The task in this exercise is to find the strain along [0001] under uniaxial stress that brings the minimum direct gap of Sc2InN3 (P-3m1) to 2.038 eV, to within 0.010 eV, using PBE as implemented in FLEUR. Structural relaxation was not part of these runs: it had been done before with r2SCAN. Calculations are available only at the following settings: -2, -1, 0, +1 and +2 %.

At +2 %, the first result is 1.975 eV. Our first choice was an extreme setting, and it produced a value that is too low. Only one side of the range is left to search. Running +1 % gives 2.032 eV. With this result inside the tolerance, the search ends after two runs.